Among 12 crystals that contain tungsten, one with a maximum zone-centre phonon frequency without LO shift of 774.76 cm⁻¹ ± 20.00 cm⁻¹ is sought. Each candidate is calculated in turn, using PBEsol in Quantum ESPRESSO.

The mean atomic mass of each candidate is already known:

```
candidate    structure  mean atomic mass (u)
HfW2       cubic Laves                   182
WMoN2             P3m1                    77
HfWN2            P-6m2                    98
TiRu6W          P4/mmm                   105
PtWGe2         Heusler                   131
WSi2C3           I-4m2                    46
BeWO4            F-43m                    43
AlW3             Pm-3n                   145
W2MoN3           P-6m2                    84
CoW2B2            Immm                    90
TiWC              P3m1                    81
W3Si             Pm-3n                   145
```

The choice relies on earlier results for crystals that contain tungsten: where the mean atomic mass is higher, the maximum zone-centre phonon frequency without LO shift is mostly lower.

Candidate 1, HfW2: maximum zone-centre phonon frequency without LO shift 276.55 cm⁻¹. The value is too low. HfWN2, with a lower mean atomic mass of 98 u, comes next and gives 589.54 cm⁻¹. The last two results, joined by a straight line, place the target near a mean atomic mass of 48 u. WSi2C3, with 46 u, is closest of those left. Result: 786.91 cm⁻¹. This is the crystal that was sought. The search ends.